Out of 12 crystals with the antifluorite structure, we want one whose density comes to 14.58 g/cm³, with a tolerance of 0.40 g/cm³. The density is computed with PBE in VASP 6.6.1, one candidate after another.

The table below lists the mean atomic mass of each candidate, which is already known.

```
candidate  mean atomic mass (u)
Ag2Pt                    136.94
K2Pt                      91.09
Ca2Sc                     41.70
Mg2Sn                     55.77
Be2C                      10.01
Ni2Ru                     72.82
Ca2C                      30.72
Sr2C                      62.42
Re2Br                    150.77
Mg2C                      20.21
Li2S                      15.31
In2Au                    142.20
```

Among crystals with the antifluorite structure, a higher mean atomic mass mostly goes with a higher density, according to earlier results. That helps us decide which candidate to try.

We start with Be2C, which gives 2.46 g/cm³. Since the result is too low, the next candidate should have a higher mean atomic mass. We take Re2Br (150.77 u) and get 14.63 g/cm³. We found it: Re2Br comes out at 14.63 g/cm³, within tolerance, after two runs.